**Selecting, from crystals that contain selenium, a crystal of given band gap**

The aim is to identify which of 11 crystals that contain selenium has a band gap of 1.788 eV, to within 0.080 eV. The band gap is calculated with r2SCAN in the unnamed plane-wave code, one candidate at a time. Previous calculations have established the formation energy of each candidate. The table below presents these values.

| candidate | formation energy (eV/atom) |
|---|---|
| BaWSe4 (I4_1/a) | −0.991 |
| ZnSnPbSe4 (I-4) | −0.492 |
| AlSe (rock salt) | −0.445 |
| AlInCu2SeS3 (P1) | −0.775 |
| Cd5Te2SeS2 (R3m) | −0.667 |
| Sn3PbSeS3 (Immm) | −0.473 |
| GaCuSiSe4 (I-4) | −0.546 |
| MgCd5Te4Se2 (P3m1) | −0.698 |
| Mg3Zn3SeS5 (P3m1) | −1.289 |
| PdPt3Te5Se3 (R3) | −0.250 |
| Zn2Pb3Te4Se (C2/m) | −0.428 |

For crystals that contain selenium, previous results suggest that the formation energy and the band gap tend to move in opposite directions: those with a higher formation energy mostly have a smaller band gap. This serves as a guide in the present search.

The first candidate is AlSe, with a band gap of 0.000 eV. This value is too low, so a crystal with a lower formation energy is considered next: BaWSe4, whose formation energy is −0.991 eV/atom. It gives 1.205 eV. A straight line through the last two results places the target at a formation energy of about −1.255 eV/atom. Of the remaining candidates, Mg3Zn3SeS5 comes nearest, with −1.289 eV/atom, and it gives 2.461 eV. The search ends here without success. On the basis of the results so far and the rule that directed the search, the wanted crystal would have a formation energy between −1.289 eV/atom and −0.991 eV/atom. Among the candidates not yet tried, none lies in this interval. The closest value reached was BaWSe4's, 1.205 eV.